The task in this entry is to find the biaxial strain in the (100) plane at which the band gap of Al3Ga2As2P3 (Cm) comes to 0.882 eV, with a tolerance of 0.030 eV. I use PBE in Quantum ESPRESSO. For this question I am restricted to runs at -4.5, -3, -1.5 and 0 %.

The first run, at 0 %, gives 1.462 eV. The first run used a setting at one end of the available range, and its result was too high. Only the settings on one side of it are left, so I run -3 % next. It gives 1.114 eV. A straight line through the last two runs reaches the target at about -5.0 %. The nearest setting available is -4.5 %, which gives 0.869 eV. With this value inside the tolerance, the search is complete after three runs.